We ask at which share of Se replaced by Te the lattice parameter a of HfSn2Se5S (single layer) reaches 3.922 Å within 0.010 Å, and answer this with PET-OMat-S calculations in UPET. We compute this quantity only at 0, 40, 60, 80 and 100 %.

We start at 40 % and obtain 3.838 Å.

This lies below the target, and one point cannot show how the value changes, so a second run follows at 60 %. It gives 3.924 Å.

The result meets the tolerance, and no further runs are needed.

Interpolating between the runs places a value of exactly 3.922 Å at about 59.5 %.